The transverse speed of sound of Ta6CN2 (P-31m) as a function of share of Ta replaced by Nb

We want to find the share of Ta replaced by Nb at which Ta6CN2 (P-31m) has a transverse speed of sound of 2.876 km/s, to within 0.040 km/s. The calculations use PET-OMat-S in UPET. In this set of calculations, runs are possible at 0, 33.3, 66.7, 83.3 and 100 % and nowhere in between.

Our first calculation is at 83.3 %, and it gives 3.310 km/s.

That is too high, and one run cannot tell us which way to go, so we try 100 % next. It gives 3.498 km/s.

Going by a straight line through the two latest runs, the target sits at about 45 %. We run at 33.3 % and obtain 2.889 km/s.

This is within the tolerance, and no further runs are needed.